Which of 8 crystals of four elements reaches a formation energy of -0.7735 eV/atom, within 0.0700 eV/atom? Each candidate is calculated in turn with r2SCAN in the unnamed code.

Earlier calculations give the mean nearest-neighbour distance of each candidate, as listed in the table below.

| candidate | structure | mean nearest-neighbour distance (Å) |
|---|---|---|
| TaAg2AsO6 | R-3 | 1.97 |
| Al2CuAuS4 | I-4 | 2.30 |
| Sc7Ga5Ge6O30 | P1 | 1.84 |
| ZrTiTa2W2 | Pmna | 2.75 |
| TiVWSi6 | P2 | 2.50 |
| SiGeSn2O8 | I-4m2 | 1.75 |
| Li2YB2C | I4/mmm | 1.94 |
| LaLuNb2S8 | I-4 | 2.39 |

In crystals of four elements, as earlier results show, the formation energy mostly rises with the mean nearest-neighbour distance, being higher where the mean nearest-neighbour distance is larger, and the choice follows this.

First, ZrTiTa2W2 is calculated, giving 0.1643 eV/atom. Since the result is too high, LaLuNb2S8 is taken next, with its smaller mean nearest-neighbour distance of 2.39 Å. It gives -1.5008 eV/atom. A linear estimate from the last two results places the target near a mean nearest-neighbour distance of 2.55 Å. The closest remaining candidate is TiVWSi6 (2.50 Å), which gives -0.4298 eV/atom. After three runs, the search closes without a match. The guiding rule and the data gathered point to a mean nearest-neighbour distance between 2.39 Å and 2.50 Å, but none of the remaining candidates lies there. The nearest value obtained was that of TiVWSi6, at -0.4298 eV/atom.